Out of 8 crystals of space group P-6m2 that contain sulfur, we want the one with a net spin moment per atom of 0.600 μB, within 0.040 μB. Candidates are calculated in turn with PBE, using VASP. Earlier calculations provide the density of states near the Fermi level for every candidate, listed in the following table.

| candidate | DOS within 0.2 eV of the Fermi level (states/eV per atom) |
|---|---|
| Fe2TeS | 1.1 |
| V3GeS4O | 0.6 |
| BaSrV2S6 | 0.7 |
| MnMoCS | 0.8 |
| VIn2CS | 0.6 |
| VTl2CS | 0.5 |
| Fe3GeS4O | 1.1 |
| K2VCS | 0.7 |

Earlier results for crystals of space group P-6m2 that contain sulfur show that those with a higher density of states near the Fermi level mostly have a larger net spin moment per atom. We use this to choose the next candidate.

1. Starting with K2VCS, we get 0.315 μB.
2. Below the target, so a higher density of states near the Fermi level is next: MnMoCS with 0.8 states/eV per atom. Result: 0.582 μB.

That matches the target 0.600 μB within the tolerance, so this is the crystal we wanted.